We search for the share of Li replaced by Na at which the formation energy of LiCuO (I4/mmm) equals −1.2291 eV/atom within 0.0100 eV/atom, using PBEsol in VASP. Runs can only be done at 0, 25, 50, 75 and 100 %. Nothing in between is available.

The search begins at 100 %, with a result of −1.0007 eV/atom. With the first run at an extreme setting giving too high a value, there was only one way to go, and 75 % was run next, giving −1.0258 eV/atom. The value moved toward the target without reaching it. Going further, to 25 %, gives −1.1239 eV/atom. The last step went the right way but not far enough, so the next run is at 0 %. It gives −1.2273 eV/atom. The target of −1.2291 eV/atom is met within the tolerance, and the search finishes after four runs.